# Which of the crystals that contain iodine has the effective hole mass we want

I used PBEsol in VASP 6.6.1 to find which of 10 crystals that contain iodine reaches an effective hole mass of 0.72 mₑ. The tolerance was 0.04 mₑ, and each run covered one candidate.

From earlier calculations we have the band gap for each candidate:

| candidate | structure | band gap (eV) |
|---|---|---|
| Li6IBrCl4 | Cmmm | 5.020 |
| K2PtI4 | P4/mmm | 1.117 |
| LiI | rock salt | 4.314 |
| LiAuI2 | R3m | 0.521 |
| FePI | Pmn2_1 | 0.323 |
| Cs2SnPbI5Br | Pmmm | 0.632 |
| CsRbGe2I6 | Pm | 2.044 |
| CsNaPb2I6 | P4/mmm | 1.216 |
| Cu2IBr | R3m | 0.574 |
| CsRb3I2Br2 | I4mm | 3.397 |

Earlier results for crystals that contain iodine show that those with a larger band gap mostly have a larger effective hole mass. I used that to choose among the candidates.

I started with Li6IBrCl4, which gives 0.78 mₑ.

The value is too high. Next came CsRb3I2Br2, with a smaller band gap of 3.397 eV. That gives 1.10 mₑ.

With CsRb3I2Br2, the rule of thumb failed. Other factors besides band gap matter here. To bring the value down toward the target, we take CsRbGe2I6, with a smaller band gap of 2.044 eV. Its result is 0.72 mₑ.

This is the one. The search among the crystals stops here.